Target minimum direct gap for SnS2 (P6_3mc): search over number of layers

For SnS2 (P6_3mc), the number of layers is varied until the minimum direct gap comes to 3.1 eV within 0.1 eV. Runs use GPAW 26.7.0 with GLLB-SC. Crystal structures come from a prior relaxation with PBE+D3(BJ). Only the settings 1, 2, 3 and 4 layers are available for runs.

Run 1 at 2 layers: 2.8 eV. The result lies below the target, and a single run gives no direction. The run at 3 layers gives 2.7 eV. The direction was wrong. A run at 1 layer, on the other side, gives 3.1 eV. The tolerance is met, which completes the search after three runs.